Find the share of As replaced by P for which the mean nearest-neighbour distance of YAs (rock salt) equals 2.857 Å, within 0.004 Å. The calculations use PET-OMAD-S and run in UPET 0.3.1. The allowed settings are 0, 25, 50, 75 and 100 %. We cannot run a calculation at any other setting.

Start with 0 %. The calculation returns 2.875 Å. The first run used a setting at one end of the range, and its value is too high. Only settings on one side remain. The next run uses 50 %. It gives 2.841 Å. The last two runs define a straight line. On it, the target lies at roughly 26 %. The closest setting we can use is 25 %, which gives 2.859 Å. That is within the tolerance, and no further run is needed.